Finding the strain along [0001] under uniaxial stress that gives AlBiO3 (R3c) a set density

The task is to set the strain along [0001] under uniaxial stress so that the density of AlBiO3 (R3c) is 8.68 g/cm³, give or take 0.02 g/cm³. We use PET-MAD-S 1.6 calculations in UPET. Only the following settings are possible for the runs: -2.4, -1.2, 0, +1.2 and +2.4 %.

We begin with a run at 0 %. It gives 8.52 g/cm³.
The value so far is too low. We know that stretching a crystal usually lowers its density. So the next run used -1.2 %. It gave 8.60 g/cm³.
A linear estimate from the last two runs gives about -2.4 %. The closest setting we have is -2.4 %. The run there gives 8.68 g/cm³.
So the target of 8.68 g/cm³ is met within the tolerance. It took three runs.

Here are all the runs, from first to last.

```
strain (%)	density (g/cm³)
0	8.52
-1.2	8.60
-2.4	8.68
```